This section seeks the number of layers that brings the band gap of BiTeCl (P6_3mc) to 2.0 eV, within 0.1 eV. The calculations are done with PBE+D3(BJ) in SIESTA. Within this work, runs are possible at 1, 2, 3 and 4 layers and at no other settings.

Starting at 3 layers, the calculation gives 0.3 eV.

The value is too low. Which way to move is not yet known from one run, so 4 layers is tried next and gives 0.0 eV.

Moving away from the target means the other side must be tried, so a run is made at 2 layers, which yields 1.1 eV.

Since the last step did not go far enough, 1 layer comes next, giving 2.0 eV.

Since this result is close enough to the target of 2.0 eV, the search ends.